### Setting the density of Zn2SeS (P3m1) by way of the biaxial strain in the (0001) plane

The target for Zn2SeS (P3m1) is a density of 4.74 g/cm³, within 0.01 g/cm³. The setting to find is the biaxial strain in the (0001) plane, and PBEsol calculations in GPAW are used for it. Calculations can be done at 0, +0.75, +1.5 and +2.25 % and at no other setting.

At 0 %, the result is 4.84 g/cm³. So far the result is too high. We know that stretching a crystal usually lowers its density. That points to +0.75 %, which gives 4.79 g/cm³. A linear estimate from the last two points puts the target near +1.50 %. We run the closest available setting, +1.5 %, and get 4.74 g/cm³. That matches 4.74 g/cm³ within the tolerance, so no more runs are needed.